### Selection of a crystal by defect formation energy from zinc vacancies

Among 8 zinc vacancies, we search for one with a defect formation energy of 4.13 eV, within 0.10 eV. Candidates are calculated one at a time with PBEsol in the unnamed code. Each candidate's outward shift of the neighbours, as obtained in earlier calculations, is given in the table.

| candidate | crystal structure | defect | mean outward shift of neighbours (Å) |
|---|---|---|---|
| Mg3Zn3SeS5 | P3m1 | Zn vacancy (site 2 of 3), cell of 47 atoms | 0.060 |
| ScZnAlO4 | R3m | Zn vacancy, cell of 27 atoms | 0.150 |
| ZnGeO3 | R-3 | Zn vacancy, cell of 39 atoms | 0.062 |
| Zn2InCuSe4 | I-42m | Zn vacancy, cell of 31 atoms | −0.155 |
| Zn2BiSbO6 | R-3 | Zn vacancy, cell of 39 atoms | 0.159 |
| ZnS | zinc blende | Zn vacancy, cell of 31 atoms | −0.076 |
| ZnHg3Se2S2 | Pmm2 | Zn vacancy, cell of 31 atoms | −0.092 |
| NaScZn4N4 | P2/m | Zn vacancy (4-fold site), cell of 29 atoms | 0.147 |

In zinc vacancies, earlier results link a larger outward shift of the neighbours mostly to a higher defect formation energy. This trend guides which candidate comes next.

The search begins with the Zn vacancy in Zn2InCuSe4, at 2.22 eV. The value is below the target. A candidate with a larger outward shift of the neighbours, the Zn vacancy in Mg3Zn3SeS5 at 0.060 Å, gives 4.28 eV. This is too high, so a crystal with a smaller outward shift of the neighbours is next: the Zn vacancy in ZnS, at −0.076 Å. It gives 4.11 eV. This lies within tolerance, so this crystal is the one sought.